This run series determines the pressure at which the mean nearest-neighbour distance of GaCo (CsCl type) reaches 2.4270 Å, within 0.0030 Å. Each run is an r2SCAN+SOC calculation in the unnamed plane-wave code. Runs are possible only at the following settings: 0, 5, 10, 15 and 20 GPa.

At 0 GPa, the first run gives 2.4628 Å.

The current value is too high. It is known that pressure usually brings the atoms closer together. The search therefore moves to 5 GPa, which gives 2.4436 Å.

The linear estimate through the two latest points is 9.3 GPa. Rounded to an available setting, this is 10 GPa. The calculation there gives 2.4264 Å.

The result is close enough to the target. The search finishes after three runs.